The minimum direct gap is to be 2.02 eV, within 0.08 eV, for one of 15 crystals that contain tellurium. Candidates are calculated singly with PW91, using GPAW 26.7.0. All structures were first relaxed using r2SCAN.

For every candidate the mean atomic mass is known in advance:

```
candidate           mean atomic mass (u)
Hg2PbTe2Se (Imm2)                  157.1
Mg2PbTe2Se (Imm2)                   98.3
CdTe (zinc blende)                 120.0
Cd4Te3Se (P3m1)                    113.9
CaMg2CdTe4 (Cm)                     88.9
Sn4Te2SeS (Pm)                     105.1
Zn4TeSeS2 (Cm)                      66.5
ZnCd3Te4 (Cm)                      114.1
Mg4TeSeS2 (Cm)                      46.0
TiTeH2O6 (R-3)                      27.3
GeSn2Te2Se (P3m1)                  107.4
ZrTeH2O6 (R-3)                      31.7
Mg3Zn5Te8 (Pm)                      88.8
Cd2PbTe2Se (Imm2)                  127.7
Ge2Sn6Te2Se5S (Pm)                  96.2
```

For crystals that contain tellurium, earlier results show the minimum direct gap is mostly smaller where the mean atomic mass is higher. That points the way.

We begin with ZnCd3Te4, which gives 0.68 eV.

The result is too low, so a crystal with a lower mean atomic mass comes next: Mg4TeSeS2, with a mean atomic mass of 46.0 u. It gives 2.02 eV.

We have found the crystal matching 2.02 eV, after two runs.